Searching films that contain gallium for a crystal of given band gap

I looked for a crystal among 12 films that contain gallium whose band gap is 1.24 eV to within 0.07 eV, computing one at a time with PBE in Quantum ESPRESSO 7.5. Previous calculations provide the mean nearest-neighbour distance for each candidate, listed below.

\begin{tabular}{lrrr}
\hline
candidate & crystal structure & film & mean nearest-neighbour distance (Å) \\
\hline
Ga3SbAsP(11-20) & P3m1 & 6.2 Å & 2.46 \\
GaP(0001) & R-3m & 19.3 Å & 2.32 \\
LiGaO2(110) & P4/mmm & 4.2 Å & 1.97 \\
GaAlN2(010) & Pmc2\_1 & 16.5 Å & 1.90 \\
AlGa2In2P5(11-20) & R3m & 6.0 Å & 2.42 \\
AlGa4P5(100) & I-4m2 & 7.8 Å & 2.35 \\
Ga3As2N(100) & Imm2 & 7.6 Å & 2.11 \\
Ga3In3Bi4P2(001) & – & 15 Å, P at the surface & 2.89 \\
Ga5As3P2(11-20) & R3m & 4.0 Å & 2.37 \\
GaInAsP(010) & Pmc2\_1 & 14.3 Å & 2.48 \\
Ga3In2As3N2(100) & Imm2 & 5.8 Å & 2.28 \\
Y3Ga4Si2(11-20) & – & 13 Å, Si at the surface & 2.67 \\
\hline
\end{tabular}

The choice uses a trend from earlier results for films that contain gallium: where the mean nearest-neighbour distance is larger, the band gap is mostly smaller.

I started with Ga3In3Bi4P2(001). Its band gap comes out as 0.00 eV. Fell short. Next, AlGa2In2P5(11-20), whose mean nearest-neighbour distance is smaller at 2.42 Å, gives 0.65 eV. Joining the last two results by a straight line, the target falls at a mean nearest-neighbour distance of about 1.99 Å. Next is LiGaO2(110), at 1.97 Å: 1.24 eV. So this one matches 1.24 eV, and the search ends here.